**Biaxial strain in the (001) plane required for a given minimum optical phonon frequency of Si7Ge (P-43m)**

The aim is to find the biaxial strain in the (001) plane at which Si7Ge (P-43m) has a minimum optical phonon frequency of 98.2 cm⁻¹, within 0.6 cm⁻¹. The minimum optical phonon frequency is calculated with PBEsol in GPAW. The available settings are restricted to -2.25, -1.5, -0.75 and 0 %.

Starting point: 0 %, with a result of 109.8 cm⁻¹. Because the starting setting lies at the edge of the range and its result is too high, the remaining settings all lie on one side. Of these, −1.5 % is run next and yields 103.7 cm⁻¹. By a linear estimate through the last two points, the target lies at about −2.85 %. The next run uses −2.25 % and yields 98.3 cm⁻¹. The value is within the tolerance. The search ends.

The following table records each run in the sequence in which it was performed.

```
strain (%)  min. optical phonon at Γ (cm⁻¹)
0                                     109.8
−1.5                                  103.7
−2.25                                  98.3
```